We looked among 13 films with (11-20) faces for one whose ionisation energy came to 4.609 eV, within 0.200 eV, calculating one candidate after another with PBE in CP2K. The atomic positions and cells came from an earlier relaxation with PBEsol. The band gap of the candidates had been calculated before, and the values appear in the table below.

```
candidate	crystal structure	film	band gap (eV)
AlN(11-20)	P6_3/mmc	6.6 Å	2.2
B3BiSbAs(11-20)	P3m1	3.7 Å	1.0
GaInSbP(11-20)	R3m	4.2 Å	1.4
GeSnTe2(11-20)	R3m	8.6 Å	0.4
AlAgS2(11-20)	P3m1	5.2 Å	0.9
CsRbTiF6(11-20)	P3m1	12.1 Å	4.5
Li2BrCl(11-20)	P3m1	4.0 Å	5.5
AlBP2(11-20)	P3m1	13.9 Å	0.5
Li2HCl(11-20)	R-3m	8.3 Å	3.6
CuScO2(11-20)	P6_3/mmc	8.0 Å	2.1
ScAlN2(11-20)	–	8 Å, Al at the surface	0.7
SrCaAl4Si4(11-20)	–	8 Å, Sr at the surface	0.4
Si2PbC3(11-20)	P3m1	9.9 Å	0.5
```

Among films with (11-20) faces, a larger band gap had mostly gone together with a higher ionisation energy in earlier results. The search made use of this.

GeSnTe2(11-20) was calculated first. Its ionisation energy came to 4.158 eV. Since the value was below the target, B3BiSbAs(11-20) was tried next, with a larger band gap of 1.0 eV. The result was 4.784 eV. With that result, the search had found its crystal after two runs.